Which share of Se replaced by Te gives Bi2SeO2 (I4/mmm) the required band gap

The task is to find the share of Se replaced by Te at which the band gap of Bi2SeO2 (I4/mmm) reaches 0.54 eV, within 0.03 eV. PBE calculations in CP2K provide the answer. A prior PBEsol relaxation fixes the structures used here. The setup permits calculations at 0, 25, 50 and 100 % and at no other settings.

The first run, at 25 %, gives 0.32 eV. The value falls short of the target. A single run gives no direction, so we try 100 % next and get 0.00 eV. The direction is wrong. A run on the other side, at 0 %, yields 0.55 eV. This lies within the tolerance around the target of 0.54 eV, so the search stops after three runs. An interpolation between runs puts the exact value of 0.54 eV near 1.1 %.